GaInSb2 (R3m): setting the volume per atom by pressure

Our goal here: a volume per atom of 30.54 Å³ for GaInSb2 (R3m), within 0.10 Å³, by choosing the right pressure. All runs are done with LDA in SIESTA. You can pick from 0, 1, 2 and 4 GPa, and no other settings are possible for the runs.

The first run, at 0 GPa, gives 31.11 Å³. A value that is too high has to be corrected, and because pressure lowers the volume per atom, the correction means going to 1 GPa. That run gives 30.51 Å³. That is close enough to 30.54 Å³, and the search ends after two runs.